**The biaxial strain in the (001) plane at which SiGe5N8 (Pm) reaches a given in-plane stress**

The runs below search for the biaxial strain in the (001) plane that gives SiGe5N8 (Pm) an in-plane stress of 5.3 GPa, allowing 0.5 GPa either way. They were done with CHGNet 0.3.0 in the chgnet package. Calculations exist at -2.4, -1.2, +1.2 and +2.4 %. Settings in between were not run.

The search starts at -2.4 %, where the result is -5.3 GPa. At this point the value is too low. The search continues on the side given by the fact that more stretching needs more tensile stress, which leads to -1.2 % and a result of -2.6 GPa. Following a straight line through the two most recent runs, the target would be met at roughly +2.3 %. At +2.4 %, the nearest setting, the result is 5.0 GPa. This meets the target of 5.3 GPa within the tolerance. The search took three runs in total.